This search seeks the biaxial strain in the (0001) plane at which the mean nearest-neighbour distance of Si3GeSn2C4 (P3m1) equals 2.0267 Å within 0.0008 Å, computed with rev-vdW-DF2 in VASP. The accessible settings are restricted to -2.25, -1.5, -0.75 and 0 %.

Starting at 0 % gives 2.0417 Å.
Because stretching a crystal usually moves its atoms apart, a value that is too high points to −1.5 %. It gives 2.0328 Å.
The last two results, joined by a straight line, meet the target near −2.53 %. At −2.25 %, the closest available setting, the value is 2.0266 Å.
This is within tolerance of the target, and no further runs are needed.